### Target band gap of HfSeS (P2/m) and the biaxial strain in the (100) plane that yields it

Calculations with PBE in PySCF determine at which biaxial strain in the (100) plane the band gap of HfSeS (P2/m) comes to 0.559 eV within 0.004 eV. We relax all crystal structures with PBE+D3(BJ) before these calculations. The available settings are limited to 0, +0.75, +1.5 and +2.25 %.

A first run at 0 % gives a value of 0.503 eV. The result at the extreme setting lies below the target, which leaves settings on a single side. Of these, +0.75 % is the next to run, and it returns 0.532 eV. A straight line through the last two runs reaches the target at about +1.45 %. The nearest available setting is +1.5 %, which gives 0.559 eV. This lies within the tolerance of the target, and the search ends here.